# Finding the strain along [1-100] under uniaxial stress that gives ZnO (wurtzite) a target maximum zone-centre phonon frequency without LO shift

We determine the strain along [1-100] under uniaxial stress at which the maximum zone-centre phonon frequency without LO shift of ZnO (wurtzite) reaches 546.7 cm⁻¹ within 0.6 cm⁻¹, using LDA calculations in the unnamed plane-wave code. We considered exclusively the values -2, -1, 0, +1 and +2 %.

A first calculation at 0 % returns 553.3 cm⁻¹.
Above target after one run, the search continues at +2 %, with a result of 547.0 cm⁻¹.
The result agrees with the target of 546.7 cm⁻¹ within the tolerance, and the search is complete.